**Picking, from crystals of three elements, a crystal with a chosen effective electron mass**

We are given 12 crystals of three elements and need one with an effective electron mass of 0.638 mₑ, to within 0.020 mₑ. Candidates are calculated one by one using PBE in VASP.

The band gap of each candidate is known from earlier calculations and is listed in the table below.

```
candidate,structure,band gap (eV)
Ca3BeF8,Cmmm,5.416
Li4AgBr5,R-3m,2.949
ZnSiN2,Pna2_1,3.202
YGa3O6,R3,2.646
AlPO4,I-4,5.654
Zr2HfO6,C2,4.587
Mg6Te5S,Cm,1.993
MgMnSe2,P-4m2,2.028
Si2N2O,Cmc2_1,4.920
Al4As3P,Pmm2,1.341
K5AgSe3,P-62m,1.032
Cd4CF4,I4/mmm,1.252
```

Among crystals of three elements, earlier results show that the effective electron mass is mostly larger where the band gap is larger. This rule guides the search.

Starting with Li4AgBr5, the calculation gives an effective electron mass of 0.435 mₑ.

Too low, then. Next is ZnSiN2, whose band gap of 3.202 eV is larger, and it yields 0.326 mₑ.

Here the rule of thumb fails: ZnSiN2 lies further from the target, so more than band gap matters. The search proceeds. To bring the value up, the next candidate has a larger band gap: Zr2HfO6 (4.587 eV). It returns 0.635 mₑ.

This is the crystal we were looking for, so the search ends.